Finding the biaxial strain in the (111) plane that gives ZnS (zinc blende) a set minimum direct gap

The biaxial strain in the (111) plane is sought at which the minimum direct gap of ZnS (zinc blende) comes to 2.099 eV (tolerance 0.004 eV). Method: PBEsol in ABINIT 10.8.3. The calculations can be run at -1, -0.5, 0, +0.5 and +1 % and at no other setting.

At 0 %: 2.077 eV.

The value falls short of the target. A second run at -1 %, to find the direction, gives 2.096 eV. This lies within the tolerance. Done after two runs.